The Young's modulus is calculated with r2SCAN in GPAW for one candidate at a time, until one of 10 crystals that contain hafnium gives 247.9 GPa within 5.0 GPa.

For each candidate, the volume per atom from previous calculations is shown in the table below.

<table>
<tr><th>candidate</th><th>structure</th><th>volume per atom (Å³)</th></tr>
<tr><td>HfTaIr6</td><td>Fm-3m</td><td>15.1</td></tr>
<tr><td>HfZn</td><td>CsCl type</td><td>17.7</td></tr>
<tr><td>HfAl2</td><td>cubic Laves</td><td>17.1</td></tr>
<tr><td>HfZn2</td><td>cubic Laves</td><td>16.1</td></tr>
<tr><td>HfPdSn</td><td>half-Heusler</td><td>21.1</td></tr>
<tr><td>ZrHf</td><td>R-3m</td><td>22.9</td></tr>
<tr><td>HfTaGe2</td><td>P4/mmm</td><td>18.8</td></tr>
<tr><td>HfZn3AlGa2</td><td>C2/m</td><td>17.8</td></tr>
<tr><td>HfTaSi2</td><td>P4/mmm</td><td>18.0</td></tr>
<tr><td>Hf2CoPd</td><td>Heusler</td><td>17.2</td></tr>
</table>

In choosing among the candidates, use is made of the observation that, for crystals that contain hafnium, a larger volume per atom mostly goes with a lower Young's modulus. The search starts with HfZn3AlGa2, for which 134.0 GPa is obtained. The result is too low. HfTaIr6, whose volume per atom is smaller at 15.1 Å³, follows and gives 490.1 GPa. A straight line through the last two points meets the target at a volume per atom of about 16.9 Å³. The nearest remaining crystal is HfAl2 (17.1 Å³), which gives 248.9 GPa. This crystal is therefore the one that was sought, and the search ends.